For ZrNbSi2O8 (I-4m2), the biaxial strain in the (110) plane is varied until the mean nearest-neighbour distance lies within 0.0010 Å of 1.7138 Å. The mean nearest-neighbour distance at each setting is calculated with PBEsol in VASP 6.6.1. Runs are available only at -3, -1.5, 0, +1.5 and +3 %.

We begin at +3 % and obtain 1.7249 Å. The result so far is too high. Since stretching a crystal usually moves its atoms apart, the next run uses 0 %, which gives 1.7139 Å. The value falls inside the tolerance, and the search ends here.